The task: among 12 gallium-doped crystals, find one with a change in volume per atom of 0.44 %, within 0.10 %. Each candidate takes a PBE calculation in Quantum ESPRESSO, run one after another. Earlier calculations give the distance to the site's neighbours of each candidate:

```
candidate  crystal structure                                                                defect  mean distance to neighbours (Å)
SiGeO4                   I-4                                            Ga-doped, cell of 30 atoms                            1.839
Sc3TiN4                Pm-3m                                            Ga-doped, cell of 32 atoms                            2.260
HfTiGe2O8              I-4m2                                            Ga-doped, cell of 24 atoms                            1.857
MgZnO2                  C2/m                                            Ga-doped, cell of 36 atoms                            2.082
ZrMnO3                   R3c                                            Ga-doped, cell of 40 atoms                            2.075
Al2PN                   P3m1                                            Ga-doped, cell of 36 atoms                            2.171
Cu2ZnSnS4                I-4                                            Ga-doped, cell of 32 atoms                            2.333
RuSi               CsCl type                                            Ga-doped, cell of 32 atoms                            2.588
ZnSiN2                   R3m  Ga-doped, −1.6% biaxial strain in the (0001) plane, cell of 28 atoms                            1.852
Co2SiO4               spinel                                            Ga-doped, cell of 28 atoms                            1.881
Si5GeN8                  I-4                                            Ga-doped, cell of 28 atoms                            1.921
Al2Pt           antifluorite                                            Ga-doped, cell of 24 atoms                            2.595
```

We can use a trend from earlier results: in gallium-doped crystals, a larger distance to the site's neighbours usually comes with a smaller change in volume per atom. We start with Ga-doped ZnSiN2. Its change in volume per atom comes out as 0.58 %. Since the value is too high, the next candidate has a larger distance to the site's neighbours: Ga-doped HfTiGe2O8 with 1.857 Å, giving 1.00 %. The rule of thumb fails for Ga-doped HfTiGe2O8: its result moved away from the target. The distance to the site's neighbours is not the whole story, so we go on. To come down, we choose Ga-doped Si5GeN8, whose distance to the site's neighbours is larger, at 1.921 Å. Its result is 2.25 %. Against the rule of thumb, Ga-doped Si5GeN8 took us away from the target. The distance to the site's neighbours alone does not decide the result, so the search goes on. To come down, we choose Ga-doped Cu2ZnSnS4, whose distance to the site's neighbours is larger, at 2.333 Å. Its result is -1.83 %. From the last two results, a linear estimate gives a distance to the site's neighbours of about 2.104 Å. We take Ga-doped MgZnO2, the nearest remaining crystal at 2.082 Å, and get 1.54 %. A straight line through the last two results puts the target at a distance to the site's neighbours of about 2.164 Å. Of the crystals left, Ga-doped Al2PN (2.171 Å) comes nearest, and it gives 0.49 %. This crystal meets the target within the tolerance, and the search ends after six runs.